### Search over biaxial strain in the (010) plane for a target density in Fe3CoB2 (Fmm2)

We run the unnamed code with LDA at several values of the biaxial strain in the (010) plane until the density of Fe3CoB2 (Fmm2) lies within 0.02 g/cm³ of 8.16 g/cm³. The setup permits runs at -1.6, -0.8, 0, +0.8 and +1.6 %. No intermediate or further settings enter the calculation.

Starting at 0 %, we find 8.32 g/cm³.

So far the value is too high. We know that stretching a crystal usually lowers its density. The next run therefore uses +1.6 % and returns 8.15 g/cm³.

This is close enough to the target of 8.16 g/cm³, and the protocol ends after two runs.

Between the runs, linear interpolation puts the exact value of 8.16 g/cm³ near +1.506 %.